Target for this series: a density of 6.81 g/cm³ for WMoS4 (C2/m), within 0.03 g/cm³, by adjusting the pressure. Calculations are done with PBE+D3(BJ) in the unnamed plane-wave code. No settings other than 0, 1.5, 3 and 6 GPa could be computed in this series.

The first run, at 0 GPa, gave 6.50 g/cm³. Given that pressure raises the density, a value that is too low indicates on which side the next setting should lie. Accordingly, 3 GPa was chosen and gave 6.81 g/cm³. The result agrees with the target of 6.81 g/cm³ within the tolerance, so no further runs are needed. The search took two runs.